# Screening of crystals that contain molybdenum for a target formation energy

The task is to find which of 11 crystals that contain molybdenum has a formation energy of −0.22 eV/atom, within 0.03 eV/atom. The formation energy is calculated for one candidate at a time with PBE+D3(BJ) in the unnamed code.

Values of volume per atom for each candidate, from earlier calculations, are listed below.

```
candidate             volume per atom (Å³)
WMoO4 (P-6m2)                        11.49
MoTe2 (P2_1/m)                       24.28
TaMoSe2S2 (P3m1)                     19.30
PtMoSe4 (P-6m2)                      20.09
MoN (P6_3/mmc)                        9.87
Pt2Mo2TeSe4S3 (P3m1)                 19.58
TaMoN2Cl2 (P-6m2)                    14.55
MoN (P6_3mc)                          9.89
WMo3Se12 (P4)                        27.34
W3MoS8 (P-6m2)                       17.40
Mo2TeS3 (P3m1)                       18.80
```

Earlier results show that formation energies of crystals that contain molybdenum mostly rise with their volumes per atom. The choice of candidates follows this.

Starting with TaMoSe2S2, the result is −0.90 eV/atom.

The result falls short of the target. The next candidate has a larger volume per atom: WMo3Se12 (27.34 Å³), which gives −0.10 eV/atom.

The linear estimate is a volume per atom of about 26.13 Å³. Among the candidates not yet calculated, MoTe2 is closest with 24.28 Å³. It gives −0.24 eV/atom.

This meets the target of −0.22 eV/atom, so the search ends with this crystal after three runs.